### On the pressure at which ZrAl2PbO6 (I-42m) attains a prescribed density

Calculations with Quantum ESPRESSO, using PBEsol, are employed to determine the pressure at which the density of ZrAl2PbO6 (I-42m) equals 7.373 g/cm³ to within 0.030 g/cm³. Calculations are, however, available only at 0, 5, 10, 15 and 20 GPa, so the answer must be drawn from these settings alone.

The first run, at 0 GPa, gives 7.216 g/cm³. 10 GPa is the setting taken next. The reasoning is straightforward: the value is at present too low, and pressure raises the density. At 10 GPa the calculation gives 7.556 g/cm³. A linear estimate from the last two points places the target near 4.6 GPa, so the next run is at 5 GPa, the closest setting available. It gives 7.393 g/cm³. The target of 7.373 g/cm³ is thereby met to within the tolerance, and the search stops here.

The table that follows sets out all of these runs in the sequence in which they were performed.

| pressure (GPa) | density (g/cm³) |
|---|---|
| 0 | 7.216 |
| 10 | 7.556 |
| 5 | 7.393 |